The aim is to find the biaxial strain in the (0001) plane at which the density of MnS (R-3m) reaches 4.61 g/cm³, within 0.01 g/cm³. This is determined by a series of PBEsol calculations in VASP 6.6.1. Within this study, a crystal can be evaluated at -1.6, -0.8, 0, +0.8 and +1.6 % only.

The first run, at 0 %, gives 4.53 g/cm³. The result up to this point is too low. Given that stretching a crystal usually lowers its density, the setting -0.8 % is examined next. It gives 4.57 g/cm³. A straight line through the last two results reaches the target at about -1.60 %. The nearest available setting, -1.6 %, gives 4.61 g/cm³. This is within the tolerance around the target, and no further runs are needed. The search required three runs in total.